At what biaxial strain in the (110) plane does the band gap of CdS (zinc blende) come to 0.963 eV? A result within 0.009 eV is accepted, and each run is made with PBEsol in Quantum ESPRESSO 7.5. Only a limited set of settings is available for the calculations, namely 0, +0.75, +1.5 and +2.25 %.

First, the calculation is carried out at 0 %. The result is 1.014 eV.

At the first setting, which lies at one end of those available, the value is too high. It follows that the next candidate is +0.75 %. This run gives 0.960 eV.

The target of 0.963 eV is thus met within the tolerance, and the search is complete after two runs.